This search determines the biaxial strain in the (0001) plane that brings the minimum direct gap of BaSrTi2O6 (R3m) to 2.021 eV, within 0.007 eV. Calculations use PBEsol and are performed in VASP. Runs are available only at the following settings: -0.75, 0, +0.75 and +1.5 %.

The initial calculation at +1.5 % yields 2.169 eV.

First run: boundary setting, value too high. Consequently only one direction is open. The next run, with +0.75 %, returns 2.118 eV.

A straight line through the two most recent results crosses the target at approximately -0.68 %. Calculated at -0.75 %: 2.019 eV.

The tolerance is met. No further runs are made.